We want a crystal with a transverse speed of sound of 0.598 km/s, to within 0.090 km/s, from a list of 10 crystals of two elements. The calculations, with SevenNet-l3i5 in SevenNet 0.13.0, go one candidate at a time.

The table below gives the volume per atom for each candidate, taken from earlier calculations.

| candidate | volume per atom (Å³) |
|---|---|
| CoNi3 (Cu3Au type) | 10.844 |
| Fe3Si (Pm-3n) | 11.337 |
| SiC (zinc blende) | 10.504 |
| Cu3Pt (Cu3Au type) | 12.909 |
| MoP2 (Cmc2_1) | 14.920 |
| Ga2Au (antifluorite) | 20.023 |
| Mn4N (Pm-3m) | 10.490 |
| Ge9Pb (Imm2) | 25.448 |
| Co3Ni5 (P2/m) | 10.748 |
| Au3Pt (Cu3Au type) | 17.337 |

Earlier results for crystals of two elements show that those with a larger volume per atom mostly have a lower transverse speed of sound. This trend guides the choice among the candidates.

The first candidate is Cu3Pt, whose transverse speed of sound comes out at 2.202 km/s. The result is above the target. Turning to a crystal with a larger volume per atom, we pick Au3Pt (17.337 Å³) and get 1.239 km/s. Joining the last two results with a straight line points to a volume per atom near 20.284 Å³. The closest remaining candidate is Ga2Au, at 20.023 Å³, which yields 0.659 km/s. The target of 0.598 km/s has now been reached closely enough, and this crystal ends the search after three runs.